At which share of As replaced by N does the lattice parameter a of Ga3In2As5 (C2) reach 10.44 Å, to within 0.10 Å? Calculations with PET-MAD-S 1.6 in UPET 0.3.1 are used to find out. The choice of settings is limited to 0, 40, 60, 80 and 100 %, and no further values can be calculated.

The first run, at 60 %, gives 11.42 Å.

The result exceeds the target, but it does not tell us which way to go. A second run at 0 % gives 13.03 Å.

From the last two runs, a linear estimate places the target near 97 %. The run at 100 %, the nearest available, yields 10.43 Å.

This meets the target. The setting sought is 100 %, where the value is 10.43 Å, and three runs were needed to find it.